One candidate at a time, the basal-plane lattice thermal conductivity at 300 K of 13 crystals of three elements is calculated with PET-OMAD-S in UPET 0.3.1 until one lies within 1.0 W/(m K) of 4.8 W/(m K).

For each candidate, the Debye temperature is already known from earlier calculations:

| candidate | structure | elastic Debye temperature (K) |
|---|---|---|
| Ga3In2Sb5 | R3m | 211.6 |
| GaB2Sb3 | P3m1 | 307.6 |
| GaAlSb2 | P3m1 | 250.7 |
| MgCO3 | R-3c | 769.3 |
| MgCd2Se3 | P3m1 | 184.7 |
| GaAlP2 | P3m1 | 439.9 |
| Al2InSb3 | I-4m2 | 241.3 |
| AlIn4P5 | R3m | 312.9 |
| AlIn2P3 | I-4m2 | 332.4 |
| GaAlAs2 | P3m1 | 329.4 |
| Sc2GaN3 | P-3m1 | 671.9 |
| KBiS2 | R-3m | 247.5 |
| KLiTe | P4/nmm | 205.7 |

For crystals of three elements, earlier results point to a link: a higher Debye temperature usually comes with a higher basal-plane lattice thermal conductivity at 300 K. The search uses this as a guide.

1. First in line is Al2InSb3, whose basal-plane lattice thermal conductivity at 300 K is 14.3 W/(m K).
2. Since the result is above the target, the next candidate has a lower Debye temperature. The choice is MgCd2Se3 (184.7 K), which gives 5.0 W/(m K).

That value lies close enough to 4.8 W/(m K), and this crystal ends the search after two runs.